Which of 14 crystals that contain aluminium has an effective hole mass of 0.823 mₑ, within 0.050 mₑ? To find out, the effective hole mass is calculated with PBEsol in VASP 6.6.1 for one candidate at a time.

As a starting point, the band gap of each candidate is taken from earlier calculations and shown in the table.

| candidate | structure | band gap (eV) |
|---|---|---|
| Al8As5P3 | R3m | 1.180 |
| AlGaCu2Te4 | Pc | 0.522 |
| AlGaO3 | I4/mcm | 0.533 |
| AlGa5As6 | R3 | 0.573 |
| Al5InP6 | Cm | 1.455 |
| Al4SnO8 | C2/m | 3.517 |
| Sc4AlGa2InN8 | P2/m | 0.757 |
| LaScAl2O6 | Imm2 | 3.699 |
| ScAl2Ga3N6 | P3m1 | 2.616 |
| Al4In2SbAs3P2 | Cm | 0.762 |
| Al2In3As4P | Cm | 0.550 |
| Sc2AlInN4 | Pmm2 | 1.187 |
| AlGa2N3 | Immm | 1.282 |
| Al5Sb3AsP | R3m | 0.302 |

In the search that follows, one guide is the trend seen earlier for crystals that contain aluminium: where the band gap is larger, the effective hole mass is mostly larger as well.

1. The search starts with Al4In2SbAs3P2. Its effective hole mass is 0.191 mₑ.
2. The result lies below the target. The next candidate therefore has a larger band gap, namely Al5InP6 at 1.455 eV, and gives 0.321 mₑ.
3. Being too low, the value points to a larger band gap. Accordingly, Al4SnO8 (3.517 eV) is calculated next, giving 4.308 mₑ.
4. The result lies above the target. The next candidate therefore has a smaller band gap, namely ScAl2Ga3N6 at 2.616 eV, and gives 0.825 mₑ.

With this result inside the tolerance, the search among the crystals stops here.